### Biaxial strain in the (111) plane and the volume per atom of ZnO (zinc blende)

Calculations with PBE in CP2K 2026.2 are used to identify the biaxial strain in the (111) plane that brings the volume per atom of ZnO (zinc blende) to 12.19 Å³, within 0.01 Å³. For this purpose, computations are limited to the values -1.5, -1, -0.5 and 0 %.

The search begins at 0 %, where the result is 12.41 Å³. It is known that stretching a crystal usually gives it more volume. As the value at this stage is too high, the search proceeds to -0.5 %, which gives 12.34 Å³. Drawing a straight line through the two most recent runs gives an estimate of about -1.57 %. Of the available settings, -1.5 % lies nearest, and the run there gives 12.19 Å³. The value falls within the accepted tolerance, which brings the search to an end after three runs.